The task is to find which of 12 crystals that contain silicon has an effective hole mass of 2.814 mₑ, within 0.090 mₑ. The effective hole mass is calculated for one candidate at a time with mBJ in VASP 6.6.1. The geometries were not relaxed in these calculations but taken from an earlier relaxation with PBE. From previous calculations, the following values of the band gap are known for the candidates.

\begin{tabular}{lr}
\hline
candidate & band gap (eV) \\
\hline
Ti2SiSnO8 (I-4m2) & 2.87 \\
Si2GeSnO8 (P1) & 5.25 \\
TiSi2SnO8 (Pmmm) & 2.38 \\
Si3C (P3) & 1.01 \\
Na2AlInSi4O12 (C2) & 6.36 \\
ScVSi2O8 (I-4m2) & 1.70 \\
MgSiO3 (Ibam) & 7.20 \\
TiSi2O6 (C222) & 4.86 \\
SnSiO4 (I4\_1md) & 3.83 \\
Si3Ge3N8 (Imm2) & 3.40 \\
MgSi2GeO6 (R3) & 5.55 \\
SiGeSn2O8 (Pm) & 2.75 \\
\hline
\end{tabular}

Among crystals that contain silicon, a larger band gap has in earlier results mostly gone with a larger effective hole mass, and the selection is made accordingly.

1. The first calculation, for Si3Ge3N8, yielded 0.858 mₑ.
2. The value lies below the target. The next calculation was for MgSiO3, which has a larger band gap (7.20 eV), and the result was 2.946 mₑ.
3. Drawing a straight line through the previous two results pointed to a band gap of about 6.96 eV. Among those left, Na2AlInSi4O12 (6.36 eV) was closest. Its result was 3.362 mₑ.
4. The rule of thumb did not hold for Na2AlInSi4O12, whose result lies further from the target. The band gap alone is not decisive, so the search proceeds. As the value is too high, the search moved to a smaller band gap, choosing Si2GeSnO8 (5.25 eV). The calculation gave 3.106 mₑ.
5. A linear estimate from the last two results placed the target at a band gap of about 3.98 eV. The nearest candidate left was SnSiO4 (3.83 eV), which gave 1.764 mₑ.
6. The straight line through the two latest results met the target at a band gap of about 4.94 eV, and TiSi2O6, at 4.86 eV, was the nearest candidate left. It gave 2.801 mₑ.

The result matches the target of 2.814 mₑ, so this is the crystal that was looked for. The search took six runs.